**Searching crystals of space group P4/nmm for a target band gap**

The question is which of 8 crystals of space group P4/nmm reaches a band gap of 6.38 eV, within 0.20 eV. I compute the candidates one by one with G0W0@PBE in VASP. The calculations start from structures previously relaxed with LDA.

I already have the mean atomic mass for every candidate, as listed here.

```
candidate  mean atomic mass (u)
LiBeAs                       30
CaClF                        32
BaCdSbF                      98
WO3                          58
YClO                         47
BiClO                        87
BaCdAsF                      86
LaClO                        63
```

I chose candidates with this in mind: among crystals of space group P4/nmm, earlier results show that the band gap is mostly smaller where the mean atomic mass is higher. I start with BiClO, whose band gap comes out at 3.60 eV. Too low, so next comes LaClO with a lower mean atomic mass of 63 u, giving 6.31 eV. This is the crystal I was looking for.